The task was to find a crystal with a band gap of 3.47 eV, within 0.20 eV, among 9 crystals of four elements. Calculations used r2SCAN+D3(BJ) in the unnamed code, one crystal after another. Earlier calculations gave the formation energy of each candidate. The table lists them.

| candidate | structure | formation energy (eV/atom) |
|---|---|---|
| BeCdSn2P4 | I-4 | -0.21 |
| Al4GeSb2Te | I-42m | -0.23 |
| Zn2Cd4TeS5 | P3m1 | -0.81 |
| K2MgZnF6 | Fm-3m | -3.24 |
| Ba3SrNb2O9 | P-3m1 | -3.22 |
| Ba2LuSbO6 | Fm-3m | -3.02 |
| NaHf2HO5 | Cm | -2.89 |
| AlGa3InAs5 | R3m | -0.44 |
| BiAsTe2S | R3m | -0.08 |

For crystals of four elements, earlier data linked formation energy and band gap. A higher formation energy mostly came with a smaller band gap. That guided which candidate we tried.

1. The first candidate was AlGa3InAs5. Its band gap came out as 0.60 eV.
2. Too low. The next candidate needed a lower formation energy. NaHf2HO5 had -2.89 eV/atom and gave 3.49 eV.

This was the one. It met the target of 3.47 eV, and the search ended after two runs.